Share of Te replaced by Se needed for the target distance to the site's neighbours of Nb3Te (Pm-3n)

Goal: the share of Te replaced by Se at which the distance to the site's neighbours of Nb3Te (Pm-3n) reaches 2.945 Å, within 0.002 Å. Calculations with r2SCAN in the unnamed code answer this. Calculations can be run at 0, 6.25, 12.5 and 25 % and at no other settings.

We start at 25 % and obtain 2.902 Å.

Result of the first run: too low, at the end of the range of settings. The search therefore continues on the one remaining side, with 12.5 %, which gives 2.905 Å.

Still short of the target after a step in the right direction. The next run, at 6.25 %, gives 2.908 Å.

The change went the right way but not far enough. Moving on to 0 % gives 2.946 Å.

The result meets the target of 2.945 Å within tolerance, and the search is complete.